# Search for the biaxial strain in the (001) plane that gives Na2SO4 (Fddd) a target volume per atom

The question is at which biaxial strain in the (001) plane the volume per atom of Na2SO4 (Fddd) reaches 12.477 Å³, within 0.050 Å³. Calculations with PBEsol in Quantum ESPRESSO 7.5 answer it. Only the settings -1.5, 0, +1.5 and +3 % are available for runs.

Run 1: 0 %. Result: 12.765 Å³. The last result was too high. It follows from physics that stretching a crystal usually gives it more volume. The search accordingly proceeds to -1.5 %. The run gives 12.467 Å³. The condition is fulfilled. No further runs are needed. Interpolation between the runs places the exact value of 12.477 Å³ at about -1.45 %.